**The longitudinal speed of sound across crystals of space group P-43m: a search for one value**

We search 14 crystals of space group P-43m for a longitudinal speed of sound of 8.696 km/s, within 0.200 km/s, calculating one candidate at a time with PET-OMat-S in UPET. We already know the mean nearest-neighbour distance of each candidate from previous calculations. The values are as follows.

```
candidate    mean nearest-neighbour distance (Å)
Si3P4                                      2.286
Zr4Ni3PdSn4                                2.678
Mg3Ag2S4                                   2.544
GaIn3N4                                    2.067
Si3Sn5                                     2.676
Si4Ge3Sn                                   2.463
Ge7C                                       2.247
ScAl3N4                                    1.946
ZrTi3Co4Sb4                                2.564
Mg3ZnSe4                                   2.538
GaB3P4                                     2.059
Si3Sb4                                     2.651
Zr3TiCo4Sb4                                2.607
Si3C5                                      1.743
```

Earlier results for crystals of space group P-43m show that those with a larger mean nearest-neighbour distance mostly have a lower longitudinal speed of sound. We use this to guide the choice. We begin the search with Si3Sn5 and obtain 4.304 km/s. That is too low, so we turn to a crystal with a smaller mean nearest-neighbour distance: GaIn3N4, with 2.067 Å. It gives 5.745 km/s. Too low. A smaller mean nearest-neighbour distance should help, so we try Si3C5 (1.743 Å) and get 12.453 km/s. Joining the last two results with a straight line, we expect the target near a mean nearest-neighbour distance of 1.924 Å. The nearest candidate left is ScAl3N4, with 1.946 Å. It yields 9.301 km/s. The last two results, on a straight line, place the target at a mean nearest-neighbour distance near 1.985 Å. GaB3P4 lies closest with 2.059 Å and gives 8.724 km/s. With this crystal the search is complete after five runs, since it is the one we are looking for.